### The maximum atomic spin moment of crystals of space group Amm2 and the search for a target value

We want to find which of 10 crystals of space group Amm2 has a maximum atomic spin moment of 1.23 μB, within 0.10 μB. We calculate the maximum atomic spin moment for one candidate at a time with PBE in VASP.

The table below lists the mean nearest-neighbour distance for each candidate, taken from earlier calculations.

| candidate | mean nearest-neighbour distance (Å) |
|---|---|
| FeCoP | 2.2106 |
| Cu2SeSO8 | 1.6450 |
| SrCaIr2O6 | 2.1112 |
| Fe3O5 | 1.8824 |
| FeRuP | 2.2969 |
| CaVSeO2 | 2.1307 |
| MnFeCoPd | 2.5188 |
| MgCd2CuO4 | 2.0453 |
| Y2Fe5Ni5 | 2.5053 |
| MnCd3S4 | 2.4916 |

Among crystals of space group Amm2, a larger mean nearest-neighbour distance mostly goes with a larger maximum atomic spin moment, according to earlier results. This guides which candidate I pick next. We begin the search with MnCd3S4. Its maximum atomic spin moment comes out as 4.29 μB. This is above the target, so we pick a crystal with a smaller mean nearest-neighbour distance next: Fe3O5, with a mean nearest-neighbour distance of 1.8824 Å. It gives 3.46 μB. Since the last value is too high, the next candidate is Cu2SeSO8, with a smaller mean nearest-neighbour distance of 1.6450 Å. We obtain 0.64 μB. For the target of 1.23 μB, the rule and the results so far narrow the mean nearest-neighbour distance to the range between 1.6450 Å and 1.8824 Å. None of the remaining candidates lies in that range, so the search finds no crystal. Cu2SeSO8's value of 0.64 μB is the closest I obtain.